Target: a lattice parameter c of 23.6252 Å for BaMnSb2 (I4/mmm), within 0.0400 Å. The setting varied is pressure, and each run is carried out with PBEsol in Quantum ESPRESSO. Calculations can be carried out only at 0, 1, 2, 3 and 4 GPa, so any answer is restricted to these settings.

The first run, at 0 GPa, gives 24.0691 Å.

Because pressure usually shortens the lattice parameters and the current value is too high, the workflow selects 2 GPa as the next setting. It returns 23.6009 Å. This lies within the tolerance, so the search ends.